The aim is to find the biaxial strain in the (0001) plane at which the maximum zone-centre phonon frequency without LO shift of TiS2 (CdI2 type) reaches 375.1 cm⁻¹, within 2.0 cm⁻¹. Calculations with LDA in SIESTA are used to answer this. Runs can be performed at -3, 0, +1.5 and +3 %, and at no settings in between.

The first run, at 0 %, gives 386.3 cm⁻¹. The result exceeds the target, and one run is not enough to tell which way to go. At +3 %, the second run yields 359.7 cm⁻¹. According to a straight line through the previous two runs, the target lies at about +1.3 %. At +1.5 %, the setting closest to this, the calculation gives 374.3 cm⁻¹. Since this falls within the tolerance, the search is finished.